Task: which of 10 crystals that contain aluminium has a degree of spin polarisation near the Fermi level of 33.5 %, within 4.0 %? We calculate the degree of spin polarisation near the Fermi level with r2SCAN in VASP, one candidate at a time.

Here is the mean nearest-neighbour distance for each candidate, taken from earlier calculations.

```
candidate,structure,mean nearest-neighbour distance (Å)
VAlO3,cubic perovskite,1.946
Mn2AlGaPb2,P4mm,2.740
TiAlFe2,Heusler,2.508
MnAl,CsCl type,2.620
Al2Ni2Cu3Ag3,Pm,2.552
Al2FeCo4W,R-3m,2.468
AlFe,CsCl type,2.467
Ti3Al2Ni2Cu3,Amm2,2.587
MnAlCu2,Heusler,2.560
Al2Co3Ni2Cu3,Pm,2.457
```

Among crystals that contain aluminium, the degree of spin polarisation near the Fermi level is mostly lower where the mean nearest-neighbour distance is larger. This is known from earlier results. We choose candidates with it in mind. For MnAl, the first candidate, the degree of spin polarisation near the Fermi level is 39.4 %. The result is too high. Next comes a crystal with a larger mean nearest-neighbour distance. We take Mn2AlGaPb2 (2.740 Å) and get 31.6 %. The search ends here, after two runs. This is the crystal we looked for.